**Band gap of crystals that contain lutetium: search for a target value**

Calculations with PBE0@PBE in GPAW 26.7.0 determine the band gap of 11 crystals that contain lutetium, one at a time, until one comes to 6.1 eV, within 0.1 eV. Structures used here come from an earlier relaxation with PBE.

The mean atomic mass is already known for each candidate:

```
candidate  structure  mean atomic mass (u)
LuTaO4          R-3m                  70.0
LuYGaN3         Imm2                  62.6
LuAlO3           R3m                  50.0
LuNbO4          P2/c                  55.3
Lu2Si2O7        C2/m                  47.1
LuYAl2O6       I-42m                  41.4
LaLuAl2O6       Imm2                  46.4
LuNbO4         P-4m2                  55.3
CsLuS2          R-3m                  93.0
NaLuS2          R-3m                  65.5
LuTaO4         P-4m2                  70.0
```

For crystals that contain lutetium, earlier results link the mean atomic mass to the band gap: where the mean atomic mass is higher, the band gap is mostly smaller. The choice of candidates follows this.

1. The first candidate is LuYAl2O6, with a band gap of 6.4 eV.
2. Too high, so the search moves to a higher mean atomic mass. LaLuAl2O6, with 46.4 u, gives 7.1 eV.
3. With LaLuAl2O6, the result moves the wrong way despite the rule of thumb, so the mean atomic mass does not explain everything. The search proceeds. Since the value is above the target, LuNbO4 (P2/c) is chosen for its higher mean atomic mass of 55.3 u. Its result is 6.1 eV.

This crystal satisfies the target, and no further candidates are needed.